A crystal with a set minimum direct gap, sought among crystals that contain silicon

We look among 11 crystals that contain silicon for one with a minimum direct gap of 4.819 eV, within 0.100 eV. The candidates are calculated one after the other with PBE+U, using SIESTA 5.4.2. Before these calculations, the structures were relaxed with PBEsol. The mean atomic mass is already known for every candidate and is listed in the table below.

```
candidate   structure  mean atomic mass (u)
TiSiSn2O8        P3m1                  36.8
Si2N2O           Imm2                  20.0
ZrHfSiSnO8       Pmmm                  45.4
HfTiSiSnO8       Pmmm                  41.8
SiGeO4           Cmmm                  27.5
Mg4SiSnO8       F-43m                  26.6
Mg2SiO4         P-3m1                  20.1
Si2N2O         Cmc2_1                  20.0
Si2GeO6          C222                  25.0
HfSiGeSnO8       Pmmm                  43.8
HfSi2GeO8          Pm                  36.3
```

For crystals that contain silicon, previous results indicate that the minimum direct gap is mostly smaller where the mean atomic mass is higher. The search makes use of this when choosing the next crystal.

For the first candidate, Si2GeO6, the minimum direct gap comes out at 4.672 eV. That is too low, so the next candidate is a crystal with a lower mean atomic mass: Mg2SiO4, whose mean atomic mass is 20.1 u. It gives 4.760 eV. The result fits the target, so this is the crystal in question. In all, two runs were made.